Finding the biaxial strain in the (0001) plane that gives Y4Zr3HfO14 (R-3m) a chosen density

The goal is the biaxial strain in the (0001) plane at which Y4Zr3HfO14 (R-3m) has a density of 6.073 g/cm³, to within 0.020 g/cm³. Each run uses PET-OMat-S in UPET 0.3.1. Only -3, -1.5, 0, +1.5 and +3 % are open to calculation.

At 0 %, the result is 5.856 g/cm³. The value so far is too low. Since stretching a crystal usually lowers its density, the next setting is -3 %. It gives 6.080 g/cm³. This meets the target, 6.073 g/cm³, within the tolerance. The search took two runs.